## BN (zinc blende): setting the mean nearest-neighbour distance by means of thickness of a film with (110) faces

Calculations with revTPSS in VASP 6.6.1 are carried out at several settings of thickness of a film with (110) faces in order to determine where the mean nearest-neighbour distance of BN (zinc blende) reaches 1.4873 Å, within 0.0001 Å. The set of admissible settings is restricted to 3.8, 5.1, 6.4 and 7.7 Å.

The first run, at 7.7 Å, gives 1.5152 Å. At the extreme setting used first, the computed value is too high. The remaining settings lie on a single side, and 6.4 Å is taken next. It gives 1.5113 Å. The direction of the last step was correct, though the target was not yet reached. A run at 5.1 Å, further along, yields 1.4876 Å. The change was in the correct direction but insufficient. Continuing to 3.8 Å gives 1.4873 Å. This is sufficiently close to 1.4873 Å, and the search concludes at this point.